The density of BiTe (P-3m1) should come to 8.516 g/cm³, within 0.010 g/cm³. The question is which biaxial strain in the (0001) plane achieves this, and PBE+D3(BJ) calculations in VASP 6.6.1 settle it. The calculations could be run only at -3, -2, -1 and 0 %.

The search begins at 0 %, which gives 8.301 g/cm³.
A known effect guides the next step: stretching a crystal usually lowers its density. The value so far is too low. So the search moves to −1 %. That run gives 8.372 g/cm³.
A straight line through the last two runs reaches the target at about −3.0 %. The nearest available setting is −3 %, which gives 8.521 g/cm³.
That counts as a match for 8.516 g/cm³. The search stops after three runs.